Finding the number of layers that gives SnO (P4/nmm) a chosen band gap

For SnO (P4/nmm), we want the number of layers that gives a band gap of 1.22 eV within 0.10 eV. Calculations with rev-vdW-DF2 in Quantum ESPRESSO settle this. Only the settings 1, 2, 3 and 4 layers are available for runs.

We start at 4 layers and obtain 0.57 eV.

An extreme setting was used first, and the result was too low. The remaining candidates all lie on one side of it. Next is 2 layers, with a result of 1.27 eV. That is within the tolerance, which ends the search after two runs.